This section searches 14 crystals of space group R-3c that contain oxygen for an effective hole mass of 1.796 mₑ within 0.060 mₑ. Each candidate is calculated in turn with PBEsol in the unnamed plane-wave code.

The table below collects the band gap of every candidate from earlier calculations.

```json
[
  {"candidate": "AlInO3", "band gap (eV)": 2.12},
  {"candidate": "NaBiO3", "band gap (eV)": 0.49},
  {"candidate": "Ga2O3", "band gap (eV)": 2.70},
  {"candidate": "LaGaO3", "band gap (eV)": 3.70},
  {"candidate": "LiTaO3", "band gap (eV)": 3.28},
  {"candidate": "ScInO3", "band gap (eV)": 1.94},
  {"candidate": "ZnCO3", "band gap (eV)": 3.66},
  {"candidate": "Sr3LiAsO6", "band gap (eV)": 3.05},
  {"candidate": "ScAlO3", "band gap (eV)": 4.00},
  {"candidate": "TeO3", "band gap (eV)": 1.36},
  {"candidate": "Lu2O3", "band gap (eV)": 3.96},
  {"candidate": "YGaO3", "band gap (eV)": 4.10},
  {"candidate": "TaAgO3", "band gap (eV)": 1.77},
  {"candidate": "LuGaO3", "band gap (eV)": 3.79}
]
```

Earlier results establish a rule that holds for crystals of space group R-3c that contain oxygen: as the band gap rises, the effective hole mass mostly falls. This rule steers the search.

We begin with ScInO3, which gives 0.768 mₑ. This is too low, so we turn to a crystal with a smaller band gap: TeO3, with 1.36 eV, which gives 2.542 mₑ. A straight line through the last two results crosses the target at a band gap near 1.60 eV. We therefore calculate TaAgO3, whose band gap of 1.77 eV is closest, and get 1.759 mₑ. The value lies within the tolerance, so this is the crystal in question and no further candidates need checking.